Crystals that contain silicon: selection of a candidate by minimum direct gap

Among 11 crystals that contain silicon, one with a minimum direct gap within 0.06 eV of 4.08 eV is sought. Calculations are performed with GFN1-xTB in tblite for a single candidate at a time. The table below lists the mean nearest-neighbour distance of the candidates, taken from earlier calculations.

| candidate | mean nearest-neighbour distance (Å) |
|---|---|
| HfSi3C4 (Amm2) | 1.953 |
| Si9Sn (Cm) | 2.422 |
| ZrSi3C4 (P3m1) | 1.963 |
| Si3Ge2 (C2/m) | 2.439 |
| HfSi4C5 (R3m) | 1.952 |
| HfSi2N4 (P2_1/m) | 1.791 |
| Si7Ge3 (R3m) | 2.436 |
| ZrSi4GeN8 (I-4) | 1.780 |
| Si2CN4 (Aea2) | 1.510 |
| HfSi5N8 (R-3m) | 1.859 |
| Si4Ge5Sn (I-4m2) | 2.476 |

In earlier results for crystals that contain silicon, the crystals with a larger mean nearest-neighbour distance mostly have a smaller minimum direct gap. The search makes use of this.

Si7Ge3 is calculated first. Its minimum direct gap is 0.89 eV.

The value is below the target. A smaller mean nearest-neighbour distance is therefore sought, and Si2CN4 (1.510 Å) is calculated next, giving 4.05 eV.

Accordingly, this is the crystal sought, and the search is concluded.